The aim is to find the biaxial strain in the (0001) plane at which Ge3N4 (P6_3/m) has a density of 5.24 g/cm³, within 0.01 g/cm³. The density is calculated with PBE in VASP 6.6.1. The available settings are limited to -1.5, -1, -0.5 and 0 %.

We start at 0 %, which gives 5.12 g/cm³.

Given that stretching a crystal usually lowers its density and that the present value is too low, the next run uses -1 %. Its result is 5.20 g/cm³.

From a linear estimate through the last two points, the target lies at about -1.50 %. The run at the nearest available setting, -1.5 %, gives 5.24 g/cm³.

This meets the target of 5.24 g/cm³ within the tolerance, and no further runs are needed.

The following table collects every run described above, ordered as they were carried out.

```
strain (%)  density (g/cm³)
0                      5.12
-1                     5.20
-1.5                   5.24
```